For GaAlN2 (P3m1), the biaxial strain in the (0001) plane giving a mean nearest-neighbour distance of 1.9083 Å within 0.0010 Å is located with PBEsol calculations in VASP. Computations were restricted to 0, +1, +2 and +3 %.

A first run at +2 % gives 1.9238 Å.
+1 % is chosen next because the value is too high and stretching a crystal usually moves its atoms apart. It gives 1.9164 Å.
From a straight line through the last two results, the target lies at about -0.1 %. We run at 0 %, the nearest setting available, and obtain 1.9088 Å.
This is within tolerance of the target, and the search ends.